The task is to find the pressure at which Ga2TeSe (P-6m2) has a change in volume per atom of −3.4 %, within 0.3 %, using rVV10 calculations in the unnamed code. Not every setting is open to calculation. Runs can be carried out at 1, 2, 3 and 4 GPa only.

The first run, at 4 GPa, gives −9.6 %.
A shortfall at the very edge of the range tells us where not to look. The search therefore continues on the one remaining side with 3 GPa, which returns −7.8 %.
By a linear estimate from the last two runs, the target lies near 0.6 GPa. The run at 1 GPa, the nearest setting available, gives −3.2 %.
This lands close enough to the target of −3.4 %, and the search stops there.